Finding the strain along [0001] under uniaxial stress that gives HfB2 (P6/mmm) a chosen volume per atom

In this search, the setting that changes is the strain along [0001] under uniaxial stress, and the goal is a volume per atom of 9.89 Å³ for HfB2 (P6/mmm), within 0.01 Å³. All runs use r2SCAN in GPAW 26.7.0. Only the following settings can be computed: -1.6, -0.8, 0, +0.8 and +1.6 %.

The search opens at 0 %, with a result of 9.91 Å³.
It is known that stretching a crystal usually gives it more volume. Because the result obtained so far is too high, the next run uses −1.6 %, and it yields 9.81 Å³.
The target lies between the results at −1.6 % and 0 %, so the next run is at −0.8 %, between the two. It gives 9.86 Å³.
Here the search comes up empty. The results for −0.8 % and 0 % lie on either side of 9.89 Å³, and there is no setting between them to try. Neither is within the tolerance, though 0 % is the closer one, with 9.91 Å³. Joining the two results with a straight line gives an estimate of about −0.32 %.